This section seeks, among 13 films with (11-20) faces that contain tellurium, one whose work function is 4.411 eV within 0.020 eV. Each candidate is calculated in turn with PBEsol in VASP. The table below lists the mean nearest-neighbour distance of each candidate, taken from earlier calculations.

<table>
<tr><th>candidate</th><th>crystal structure</th><th>film</th><th>mean nearest-neighbour distance (Å)</th></tr>
<tr><td>LuTe(11-20)</td><td>NiAs type</td><td>10.0 Å</td><td>2.91</td></tr>
<tr><td>PtTeSe(11-20)</td><td>P3m1</td><td>9.9 Å</td><td>2.50</td></tr>
<tr><td>Cd2SnTeSe2(11-20)</td><td>P-3m1</td><td>8.3 Å</td><td>2.71</td></tr>
<tr><td>Pb5Te2S3(11-20)</td><td>R-3m</td><td>6.5 Å</td><td>2.85</td></tr>
<tr><td>MnPdTe2(11-20)</td><td>P-3m1</td><td>4.1 Å</td><td>2.63</td></tr>
<tr><td>CrPtTe2(11-20)</td><td>P-3m1</td><td>4.2 Å</td><td>2.64</td></tr>
<tr><td>Bi4Te2Se(11-20)</td><td>R-3m</td><td>6.6 Å</td><td>2.95</td></tr>
<tr><td>Bi4Te3(11-20)</td><td>R-3m</td><td>11.2 Å</td><td>3.01</td></tr>
<tr><td>GaInTe2(11-20)</td><td>R-3m</td><td>6.4 Å</td><td>2.81</td></tr>
<tr><td>MnNiTe2(11-20)</td><td>R-3m</td><td>5.7 Å</td><td>2.57</td></tr>
<tr><td>Pb5TeSe2S2(11-20)</td><td>R-3m</td><td>6.5 Å</td><td>2.83</td></tr>
<tr><td>BiSbTe(11-20)</td><td>P3m1</td><td>4.4 Å</td><td>2.90</td></tr>
<tr><td>ZnCuTe2(11-20)</td><td>P3m1</td><td>6.2 Å</td><td>2.52</td></tr>
</table>

As earlier results for films with (11-20) faces that contain tellurium show, those with a larger mean nearest-neighbour distance tend to have a smaller work function, which serves as a guide in choosing candidates. For BiSbTe(11-20), the first candidate, the work function comes out as 4.294 eV. The result is too low, so the next candidate should have a smaller mean nearest-neighbour distance: Pb5Te2S3(11-20), at 2.85 Å, which gives 4.317 eV. From a straight line through the last two points, a mean nearest-neighbour distance of about 2.65 Å should meet the target. The nearest candidate left is CrPtTe2(11-20), at 2.64 Å, giving 4.467 eV. A straight line through the last two results puts the target at a mean nearest-neighbour distance of about 2.72 Å. Of the candidates left, Cd2SnTeSe2(11-20) comes nearest at 2.71 Å, and it gives 4.464 eV. With the value too high, GaInTe2(11-20) follows, having a larger mean nearest-neighbour distance of 2.81 Å. It gives 4.402 eV. The tolerance is satisfied, which identifies this crystal as the one the search was looking for.